Goal: find, among 12 crystals that contain aluminium, a crystal whose effective electron mass is within 0.020 mₑ of 0.338 mₑ. The effective electron mass of each candidate is calculated separately with r2SCAN in the unnamed plane-wave code. Values of minimum direct gap from earlier calculations are available for all candidates and are shown in the following table.

| candidate | structure | minimum direct gap (eV) |
|---|---|---|
| BaHfAl2O6 | P4/mmm | 3.017 |
| ZnAlTlO4 | R3m | 1.379 |
| AlAgHg2Te4 | I-42m | 0.508 |
| ScAlN2 | P-6m2 | 2.310 |
| Al3SbAs2 | Pm | 1.263 |
| Al2GaB2As5 | Imm2 | 0.669 |
| Sr4AlSbO8 | C2/m | 3.715 |
| La2YAlO6 | P4/mmm | 2.275 |
| YAl3In2N6 | P3m1 | 2.060 |
| AlIn4As2P3 | R3m | 0.832 |
| YAlO3 | cubic perovskite | 4.023 |
| Al2In3As5 | Imm2 | 0.939 |

Earlier results show a trend for crystals that contain aluminium. Those whose minimum direct gap is larger mostly have a larger effective electron mass, and this guides the selection.

The first candidate is YAl3In2N6, with an effective electron mass of 0.509 mₑ. Since the value is above the target, the next candidate has a smaller minimum direct gap: Al3SbAs2 at 1.263 eV, giving 0.325 mₑ. This crystal meets the target of 0.338 mₑ, and the search stops here.